### Worked exercise: searching crystals of space group P2/m that contain oxygen for a given band gap

The task is to find, among 12 crystals of space group P2/m that contain oxygen, one whose band gap is 1.500 eV to within 0.080 eV. Each candidate is calculated in turn with PBEsol in GPAW. For each candidate, the formation energy is available from earlier calculations, as listed here.

```
candidate,formation energy (eV/atom)
HfW3O8,-2.213
Co2PdPbO4,-0.911
HfIrRu2O8,-1.592
Mg4HfSnO8,-2.665
GeSn3O8,-1.734
Na3Cr3GeO8,-1.925
Hf2GeSnO8,-2.590
ZrGe3O8,-2.139
Co2NiPbO4,-0.854
Co2PtPbO4,-0.883
NbVO5,-2.421
SiGe3O8,-1.986
```

For crystals of space group P2/m that contain oxygen, earlier results suggest that the band gap tends to be smaller when the formation energy is higher. We let this guide the search.

Our first choice is Mg4HfSnO8, which gives 3.531 eV. We are above the target, so we move to HfIrRu2O8, with a higher formation energy of -1.592 eV/atom. Its result is 0.000 eV. The linear estimate from the last two results is a formation energy of about -2.048 eV/atom. We take SiGe3O8, whose formation energy of -1.986 eV/atom is nearest, and obtain 2.073 eV. From a straight line through the last two results we estimate a formation energy of -1.877 eV/atom. The nearest candidate left is Na3Cr3GeO8, with -1.925 eV/atom, giving 1.488 eV. The result fits the target of 1.500 eV, so this is the crystal we wanted. In all, the search took four runs.